## Choosing among crystals that contain indium by their minimum direct gaps

Problem: find a crystal among 11 crystals that contain indium with a minimum direct gap of 0.9 eV, within 0.1 eV. Method: calculate the minimum direct gap with TPSS in VASP, candidate by candidate. The structures used here come from an earlier relaxation with PBEsol. The following table gives the known mean atomic mass for each candidate.

| candidate | mean atomic mass (u) |
|---|---|
| In2Ge2O7 (C2/m) | 44.3 |
| Ga2InN3 (Cmc2_1) | 49.4 |
| InGaZnO4 (R3m) | 44.8 |
| GaIn2AsP2 (Imm2) | 72.7 |
| In3As2P (C222_1) | 87.5 |
| AlIn3As4 (R3m) | 83.9 |
| Ga4In3P7 (R3m) | 60.0 |
| AlIn3P4 (R3m) | 61.9 |
| AlIn3Sb4 (R3m) | 107.3 |
| InBSbP (R3m) | 69.6 |
| AlGa2InO6 (Cm) | 37.7 |

The choice is guided by earlier results for crystals that contain indium, in which a higher mean atomic mass mostly comes with a smaller minimum direct gap. The search starts with InGaZnO4, which gives 1.3 eV. The value exceeds the target, which points to a crystal with a higher mean atomic mass. Ga4In3P7 has 60.0 u, and its calculation gives 0.9 eV. This crystal meets the target of 0.9 eV within the tolerance, so it is the one we wanted.